A screen of crystals of space group Pmn2_1 for a chosen longitudinal speed of sound

Calculations with SevenNet-0 in SevenNet 0.13.0, performed for one candidate at a time, were used to find which of 16 crystals of space group Pmn2_1 has a longitudinal speed of sound of 6.01 km/s, within 0.10 km/s.

Below, the candidates are listed together with their volume per atom, taken from earlier calculations.

```
candidate,volume per atom (Å³)
IrRuSiGe,14.68
LiYTi2O6,11.13
PbSO4,15.69
LaYSc2O6,13.09
NiPdB,11.27
PdPtSi2,15.24
NbHN,9.58
FeAsI,19.40
Al2SeS,25.04
InNi2Sb,16.57
Mg2TeSe,30.43
NbNF,13.29
Ti2Pt2SiGe,15.50
Zn2TeSe,26.53
PtIrGe2,16.33
TaNbO4,12.15
```

Earlier results for crystals of space group Pmn2_1 show that those with a larger volume per atom mostly have a lower longitudinal speed of sound, and this trend guided the choice of candidates. We began with PdPtSi2, whose longitudinal speed of sound comes out as 4.44 km/s. With the value below the target, we turned to NbHN, whose volume per atom is smaller at 9.58 Å³, giving 6.35 km/s. Following the linear estimate of about 10.59 Å³ for the volume per atom, the next candidate was LiYTi2O6 (11.13 Å³), which yields 6.88 km/s. Moving away from the target, the result of LiYTi2O6 shows that the volume per atom is not the only relevant factor. We continued with further candidates. With the value above the target, we turned to IrRuSiGe, whose volume per atom is larger at 14.68 Å³, giving 4.54 km/s. Assuming a linear relation between the last two points, the target corresponds to a volume per atom of roughly 12.45 Å³. Among the candidates left, TaNbO4 is closest at 12.15 Å³, and it yields 6.08 km/s. The search among crystals stopped here, with the sought crystal identified after five runs.